For Si7Ge (Cmm2), we seek the pressure at which the minimum direct gap comes to 1.09 eV within 0.01 eV, using mBJ calculations in VASP. All structures were first relaxed with PBE and then used for these calculations. Calculations are available only at 0, 1.5, 3 and 4.5 GPa, so the answer must be chosen from these settings.

A first calculation at 4.5 GPa yields 0.96 eV. A value below the target at the extreme first setting leaves only the settings on one side. Of these, 3 GPa comes next and yields 1.01 eV. A straight line through the two latest results gives about 0.6 GPa for the target. The nearest available setting, 0 GPa, yields 1.09 eV. This agrees with the target of 1.09 eV within the tolerance, so the search ends after three runs.